The task here is to find the biaxial strain in the (001) plane at which GaPN2O (Cm) has a density of 4.26 g/cm³, allowing 0.02 g/cm³ either way. The calculations use PBEsol in VASP. I can only run the calculation at the following settings: -3, -1.5, 0, +1.5 and +3 %.

The first run, at 0 %, gives 4.06 g/cm³.

My result is too low at this point. Since stretching a crystal usually lowers its density, the next setting should be -3 %. It gives 4.27 g/cm³. The result is close enough to the target, so I end the search after two runs.